G0W0@PBE calculations in ABINIT are used to find the biaxial strain in the (001) plane at which BaTiO3 (P4mm) has a band gap of 3.594 eV, to within 0.010 eV. Before the calculations, each structure was relaxed using PBE. Only the settings -3.6, -2.4, -1.2 and 0 % are open for runs.

First run at −1.2 %: 3.422 eV.

The value is below the target, and the direction is not yet known. Second run at −3.6 % gives 3.587 eV.

That is near enough to 3.594 eV, so the search ends after two runs.